Selection from crystals of three elements by Debye temperature

The search covers 12 crystals of three elements, with a target Debye temperature of 400 K and a tolerance of 30 K. Calculations are made with PET-OMAD-S in UPET 0.3.1, one candidate at a time.

Earlier calculations give the following values of mean nearest-neighbour distance for the candidates.

```json
[
  {"candidate": "Zn6HgTe7", "structure": "R3m", "mean nearest-neighbour distance (Å)": 2.64},
  {"candidate": "Hf4TiN5", "structure": "C2/m", "mean nearest-neighbour distance (Å)": 2.20},
  {"candidate": "Ba4BiSb", "structure": "P4/mmm", "mean nearest-neighbour distance (Å)": 3.56},
  {"candidate": "W2TeO9", "structure": "P-3m1", "mean nearest-neighbour distance (Å)": 1.90},
  {"candidate": "Hf2TiC3", "structure": "Immm", "mean nearest-neighbour distance (Å)": 2.23},
  {"candidate": "ZrHfN", "structure": "Pmn2_1", "mean nearest-neighbour distance (Å)": 2.22},
  {"candidate": "K2TiAs2", "structure": "Ibam", "mean nearest-neighbour distance (Å)": 2.81},
  {"candidate": "VRuN", "structure": "P4/nmm", "mean nearest-neighbour distance (Å)": 2.01},
  {"candidate": "TiSi3O8", "structure": "Pmmm", "mean nearest-neighbour distance (Å)": 1.79},
  {"candidate": "Mg8Si3Ge", "structure": "Pm-3m", "mean nearest-neighbour distance (Å)": 2.74},
  {"candidate": "Nb8CN7", "structure": "C2/m", "mean nearest-neighbour distance (Å)": 2.19},
  {"candidate": "HfTiB4", "structure": "Immm", "mean nearest-neighbour distance (Å)": 1.99}
]
```

Among crystals of three elements, a larger mean nearest-neighbour distance has mostly been found together with a lower Debye temperature in earlier calculations, and the search is guided accordingly. A Debye temperature of 602 K is obtained for W2TeO9, the first candidate. Too high. A larger mean nearest-neighbour distance is chosen next, that of ZrHfN (2.22 Å), which yields 410 K. The crystal sought is thus identified after two runs.